### Biaxial strain in the (001) plane required for a target minimum direct gap in InAlSb2 (I-42d)

Target: a minimum direct gap of 0.41 eV for InAlSb2 (I-42d), within 0.02 eV. Variable: biaxial strain in the (001) plane. Method: PW91 in FLEUR. The calculations use structures relaxed earlier with PBEsol. The available settings are limited to 0, +1, +2 and +3 %.

Run 1 at 0 % yields 0.55 eV. Run one sat at the edge of the available settings and came out too high. With one side left to search, +2 % is next. Result: 0.30 eV. From a straight line through the two latest results, the target is expected near +1.1 %. At +1 %, the nearest setting available, the result is 0.42 eV. The target is 0.41 eV, and this result is within tolerance. The search ends after three runs.